Among 10 crystals of three elements, the one with a volume per atom of 12.7 Å³, within 0.8 Å³, was sought. The volume per atom was calculated for one candidate at a time with PET-OMat-S+D3(BJ) in UPET. The candidates are listed below together with their known mean atomic mass.

```
candidate        mean atomic mass (u)
GaInS2 (P-3m1)                  62.17
Cd3Te2S (P31m)                 104.08
Hg2P3Cl (C2/c)                  88.26
Hf2Se3S (Cm)                   104.33
GaAlSb2 (P3m1)                  85.06
YScN2 (P-4m2)                   40.47
TaNO (P2_1/c)                   70.32
Si3SnC4 (P3m1)                  31.38
Mg5Te4Se (I-4)                  71.09
LiAlSe2 (I-42d)                 47.97
```

For crystals of three elements, earlier results indicate that the volume per atom is mostly larger where the mean atomic mass is higher. This was taken into account when the candidates were chosen. The first candidate is GaInS2, whose volume per atom was calculated as 23.9 Å³. The target having been exceeded, Si3SnC4 was chosen for its lower mean atomic mass of 31.38 u. Its calculation gave 11.6 Å³. Drawing a straight line through the last two results gives a mean atomic mass of about 34.13 u. Calculation of YScN2, the nearest remaining candidate at 40.47 u, yielded 16.1 Å³. The search was concluded without a match. On the basis of the results obtained and the rule by which the search was guided, the sought crystal would be expected to have a mean atomic mass between 31.38 u and 40.47 u, but none of the remaining untried candidates falls in that range. The closest value found was that of Si3SnC4, at 11.6 Å³.